Calculations with PET-MAD-S 1.6 in UPET are used to find the share of Te replaced by S for which ZnHg2Te3 (Imm2) attains a volume per atom of 32.63 Å³, to within 0.50 Å³. The settings considered here are restricted to 0, 33.3, 66.7 and 100 %.

The search is begun at 100 %, where 23.70 Å³ is found. The first calculation used the setting at one end of the range and gave a value below the target. The search was accordingly restricted to the remaining side, where 66.7 % yielded 26.63 Å³.

Since the target was approached but not reached, the setting is moved further, to 33.3 %, resulting in 29.64 Å³. A linear estimate from the last two runs places the target near 0 %. The closest setting available is 0 %, and it yields 32.95 Å³. This lies within the tolerance, and the search was concluded after four runs.

The following table gathers every run reported here, in order of execution.

| share replaced (%) | volume per atom (Å³) |
|---|---|
| 100 | 23.70 |
| 66.7 | 26.63 |
| 33.3 | 29.64 |
| 0 | 32.95 |